For ZrBrN (single layer), the biaxial strain in its plane that gives a maximum zone-centre phonon frequency without LO shift of 598 cm⁻¹, within 4 cm⁻¹, is sought with SevenNet-l3i5+D3(BJ) calculations in SevenNet. Runs can be made at -2, -1, 0, +1 and +2 % and at no other settings.

Run one: 0 %, with 620 cm⁻¹. That is too high, and one run does not show which way to go. A second run at -2 % gives 660 cm⁻¹.

The last two runs, joined by a straight line, point to about +1.1 %. +1 % is the closest available and gives 600 cm⁻¹. This is within tolerance of the target, 598 cm⁻¹, and the search ends after three runs.